Finding a crystal with a set volume per atom among crystals of space group R3m

The task is to find, among 13 crystals of space group R3m, one whose volume per atom is 27.029 Å³, within 0.700 Å³. Candidates are calculated one after another with PW91 in SIESTA 5.4.2. Below, each candidate appears with its mean atomic mass, which is already known.

| candidate | mean atomic mass (u) |
|---|---|
| Ti4MoCN4 | 36 |
| MgHg4SeS4 | 103 |
| AlBP2 | 25 |
| AlInAs2 | 73 |
| Ga3In2N5 | 51 |
| B2AsN | 28 |
| AlCuO2 | 31 |
| BaZrPCl | 74 |
| CoPtSeO | 87 |
| TiTaCN | 64 |
| TiNbCN | 42 |
| TiVCN | 31 |
| SiSn2C5 | 41 |

The choice is guided by earlier results for crystals of space group R3m, where a higher mean atomic mass mostly went along with a larger volume per atom. We start with BaZrPCl. Its volume per atom comes out as 25.761 Å³. The result is below the target, which points to a crystal with a higher mean atomic mass. For CoPtSeO, with a mean atomic mass of 87 u, the value obtained is 14.319 Å³. With CoPtSeO, the value moved the wrong way despite the guide, which shows that the mean atomic mass does not decide everything. We carry on. Because the result is too low, MgHg4SeS4 is calculated next. Its mean atomic mass of 103 u is higher, and it yields 26.924 Å³. This is the crystal we were looking for, so the search ends here.